**The density of CuSnH12N2O6 (P-1) as a function of the biaxial strain in the (100) plane**

The aim of this part is to find the biaxial strain in the (100) plane at which the density of CuSnH12N2O6 (P-1) reaches 3.050 g/cm³, to within 0.010 g/cm³, using PET-OMat-S+D3(BJ) calculations in UPET 0.3.1. Only the settings -3, -1.5, 0, +1.5 and +3 % were available for the runs.

I started with a run at 0 %, which gives 3.146 g/cm³. Physics gives a clear hint here: stretching a crystal usually lowers its density. With the value too high, the next setting to try was +1.5 %, and it produced 3.077 g/cm³.

Because the last step was in the right direction but too small, +3 % was tried next, further along, and it gives 3.006 g/cm³. Neither +1.5 % nor +3 % meets the tolerance, although the target of 3.050 g/cm³ lies between their results and the two settings are neighbours. The closest result is 3.077 g/cm³, from +1.5 %. Drawing a straight line between both results gives about +2.1 % for the target.

The following table brings together each of these runs, listed in the order they were done.

| strain (%) | density (g/cm³) |
|---|---|
| 0 | 3.146 |
| 1.5 | 3.077 |
| 3 | 3.006 |